Finding the biaxial strain in the (001) plane that gives Cs2CdPbBr6 (Fm-3m) a chosen strain normal to the plane

Using PBEsol in GPAW 26.7.0, we determine the biaxial strain in the (001) plane at which Cs2CdPbBr6 (Fm-3m) attains a strain normal to the plane of -0.469 %, to within 0.100 %. We compute this quantity only at -2, -1, +1 and +2 %.

A first calculation at +2 % gives -1.024 %. With the current value too low, we turn to -1 %, because a crystal that is stretched in a plane usually gets thinner across it. This run yields 0.552 %. The straight line through the two most recent points crosses the target at roughly +0.9 %. Running at +1 %, as close as the settings allow, gives -0.525 %. This run satisfies the tolerance and completes the search.